# Finding the biaxial strain in the (001) plane at which Ge4Te3Se (Pmc2_1) reaches a chosen volume per atom

The question here is at which biaxial strain in the (001) plane the volume per atom of Ge4Te3Se (Pmc2_1) reaches 27.3 Å³, within 0.1 Å³. Calculations with rev-vdW-DF2 in VASP answer it. One thing to be aware of is that the setting cannot be varied freely. Runs are possible at -1.5, 0, +1.5 and +3 % and at no other values.

The first run, at 0 %, gives 26.5 Å³. The current result is too low, and stretching a crystal usually gives it more volume. Putting those two together, the next setting to try was +3 %. It gave 28.2 Å³. If the value changed linearly, the target would be reached near +1.4 %. So the next run is at +1.5 %, the nearest setting available, giving 27.3 Å³. That is close enough to 27.3 Å³, so no further runs were needed.